# Finding a crystal with a set electron affinity among single layers that contain bromine

We searched 11 single layers that contain bromine for one with an electron affinity of 3.8 eV (within 0.1 eV). Candidates were calculated one after another with PBEsol in GPAW.

From earlier calculations we had the following values of mean nearest-neighbour distance for the candidates.

| candidate | mean nearest-neighbour distance (Å) |
|---|---|
| ZnBr2 | 2.601 |
| HgBr2 | 2.643 |
| CrFeBr6 | 2.479 |
| BiSbBr6 | 2.816 |
| CrGaBr6 | 2.488 |
| Ge2IBr3 | 2.825 |
| Na2ReBr6 | 2.608 |
| Mg2GeBr6 | 2.683 |
| ZnCo3Br8 | 2.549 |
| HgGeBr6 | 2.533 |
| CdBr2 | 2.767 |

The choice followed earlier results for single layers that contain bromine, in which a larger mean nearest-neighbour distance was mostly accompanied by a smaller electron affinity.

For HgBr2, the first candidate, the result was 4.7 eV.

Too high. The next candidate, CdBr2, had a larger mean nearest-neighbour distance of 2.767 Å and came out at 3.8 eV.

It was within the tolerance, so this crystal was the one sought and the search stopped.